# Finding the pressure that gives CrB (I4_1/amd) the wanted lattice parameter a

Question: at which pressure does CrB (I4_1/amd) reach a lattice parameter a of 2.9020 Å, to within 0.0020 Å? The answer comes from r2SCAN calculations run in VASP. The available runs cover 0, 5, 10 and 15 GPa, and nothing in between or beyond.

A first calculation at 5 GPa comes out at 2.8881 Å. So far the result is too low. We know that pressure usually shortens the lattice parameters, so the search moves to 0 GPa. That run gives 2.9027 Å. This lands within the tolerance around the target of 2.9020 Å, so no further runs are needed. Between the runs, an interpolated estimate for exactly 2.9020 Å is about 0.24 GPa.